# Locating the biaxial strain in the (001) plane at which Rb2SnBr6 (Fm-3m) attains a given density

We sought the biaxial strain in the (001) plane at which the density of Rb2SnBr6 (Fm-3m) reaches 4.138 g/cm³ to within 0.005 g/cm³, using r2SCAN calculations in VASP. Runs are available at -2.25, -1.5, -0.75 and 0 % and at no other settings.

We began at 0 %, which yielded 4.110 g/cm³. It is known that stretching a crystal usually lowers its density. With the current value too low, the search moved to -0.75 %, where the result was 4.140 g/cm³. The search therefore converged at -0.75 %, with 4.140 g/cm³, after two runs. By interpolation, the precise value of 4.138 g/cm³ corresponds to about -0.700 %.